**Screening of hydrogen-doped crystals for a target change in volume per atom**

To identify a crystal with a change in volume per atom of −1.350 % (tolerance 0.100 %) among 10 hydrogen-doped crystals, HSE06 calculations were run in the unnamed plane-wave code for one candidate at a time. For each candidate, the distance to the site's neighbours was already available from earlier calculations and is listed here.

| candidate | crystal structure | defect | mean distance to neighbours (Å) |
|---|---|---|---|
| BaTiO3 | R3m | H-doped, cell of 35 atoms | 2.18 |
| Ge | P6_3/mmc | H-doped, cell of 48 atoms | 2.45 |
| CaSiO3 | cubic perovskite | H-doped, cell of 40 atoms | 1.84 |
| Y2O3 | Ia-3 | H-doped, cell of 40 atoms | 2.36 |
| BaZrO3 | cubic perovskite | H-doped, cell of 40 atoms | 2.18 |
| Ba5Ta4O15 | P-3m1 | H-doped, cell of 24 atoms | 2.01 |
| Nb2O5 | C2/c | H-doped, cell of 28 atoms | 2.19 |
| SrSiO3 | cubic perovskite | H-doped, cell of 40 atoms | 1.95 |
| WN | WC type | H-doped, cell of 36 atoms | 2.18 |
| Ca2SiO4 | I4/mmm | H-doped, cell of 35 atoms | 1.84 |

Earlier results for hydrogen-doped crystals had shown a tendency for those with a larger distance to the site's neighbours to have a smaller change in volume per atom, and the search made use of this. For H-doped Nb2O5, the first crystal calculated, the result was 0.833 %. Since the value exceeded the target, the next candidate had a larger distance to the site's neighbours. This was H-doped Ge (2.45 Å), which gave −1.286 %. This crystal was therefore the one sought, and the search ended.